Band gap across crystals of three elements

There are 11 crystals of three elements to choose from. We want one whose band gap is 3.767 eV, to within 0.200 eV. The band gap is calculated for each candidate in turn, with VASP 6.6.1 at the HSE06 level. All calculations start from structures relaxed with PBEsol. The table below gives the known mean atomic mass of each candidate.

| candidate | structure | mean atomic mass (u) |
|---|---|---|
| ZnGa2S4 | spinel | 47.6 |
| LiNbO3 | R-3 | 29.6 |
| Ga3AlN4 | P3m1 | 36.5 |
| BiSb6As | R3m | 126.8 |
| Cd2SO | P-4m2 | 68.2 |
| AlGa3P4 | P3m1 | 45.0 |
| Cs2MnH6 | Fm-3m | 36.3 |
| BiTeS | C2/m | 122.9 |
| ScGaO3 | cubic perovskite | 32.5 |
| GaIn3Te4 | I-42m | 115.6 |
| Cr2WSi6 | C222 | 50.7 |

The choice is guided by earlier results for crystals of three elements. They show that a higher mean atomic mass mostly comes with a smaller band gap.

The first candidate is BiTeS. Its band gap comes out as 0.000 eV.

The value falls short. ZnGa2S4 has a lower mean atomic mass, namely 47.6 u. We calculate it and get 2.295 eV.

Too low. We move to a lower mean atomic mass and try LiNbO3 (29.6 u). The result is 5.415 eV.

The last two results suggest, by a straight line, a mean atomic mass of about 39.1 u. Among those left, Ga3AlN4 is nearest with 36.5 u. It yields 3.679 eV.

This crystal meets the target of 3.767 eV within the tolerance. We stop here, after four runs.